Exercise: at which biaxial strain in the (001) plane does the volume per atom of HfRh3 (Cu3Au type) reach 14.43 Å³, within 0.03 Å³? We answer this with calculations using AM05 in VASP. The allowed settings are -3.6, -2.4, -1.2 and 0 %. We cannot run a calculation at any other setting.

At 0 %, the first calculation gives 14.61 Å³. The value so far is too high. We know that stretching a crystal usually gives it more volume. So the next setting is -2.4 %, on the side this points to. It gives 14.27 Å³.

Fit a straight line to the last two points. The target falls at about -1.3 %. So the next run is at -1.2 %. It gives 14.44 Å³. This is within the tolerance, so the search ends.